### Biaxial strain in the (001) plane required for a given volume per atom of HfWO5 (Pm)

For HfWO5 (Pm), the biaxial strain in the (001) plane was sought at which the volume per atom equals 12.63 Å³ to within 0.04 Å³, using VASP with PBEsol. Runs can be carried out at -1, 0, +1 and +2 % and at no other settings.

The search was started at 0 %, where a value of 12.73 Å³ was obtained. It is known that stretching a crystal usually gives it more volume. Because the current value is too high, -1 % was chosen next, and it yielded 12.55 Å³. No setting meets the target. The target of 12.63 Å³ lies between the results for the neighbouring settings -1 % and 0 %, but neither is within the tolerance. The closest result, 12.55 Å³, was obtained with -1 %. Linear interpolation between the two results reaches the target at about -0.6 %.